The goal is a density of 3.82 g/cm³ for Cs2HI (P4/mbm), give or take 0.01 g/cm³. The question is what biaxial strain in the (001) plane gets there. We use MS2 calculations in VASP to find out. Runs were possible at a fixed set of settings only. These were -0.5, 0, +0.5 and +1 %.

The first run is at +0.5 %. It gives 3.76 g/cm³. The search tries -0.5 % next and gets 3.82 g/cm³. The reason for this choice is simple. The value was too low, and stretching a crystal usually lowers its density. This is close enough to the target of 3.82 g/cm³. The search stops after two runs.